We search for the pressure that gives TaVSe5 (I4mm) a mean nearest-neighbour distance of 2.333 Å within 0.003 Å. The mean nearest-neighbour distance is calculated with PBEsol in VASP. Only the settings 0, 1, 2, 3 and 4 GPa are available for calculation.

Starting at 1 GPa, the result is 2.317 Å.
The search has so far given a value that is too low. We used the fact that pressure usually brings the atoms closer together to choose the next setting. That setting is 0 GPa. The result is 2.333 Å.
The deviation from 2.333 Å is within the tolerance. In total, the search took two runs.